**How the pressure sets the elastic constant C12 of TaP (I4_1md)**

At what pressure does the elastic constant C12 of TaP (I4_1md) reach 187.12 GPa, to within 2.00 GPa? Calculations with PET-OMAD-S in UPET 0.3.1 answer the question. Only certain settings are open to the calculations here, namely 0, 2, 4 and 8 GPa.

We begin at 0 GPa, which yields 168.82 GPa. The search began at an extreme setting, and the result came out too low. That leaves settings on one side only. Trying 4 GPa next gives 185.73 GPa. Close enough to the target of 187.12 GPa, that result ends the search.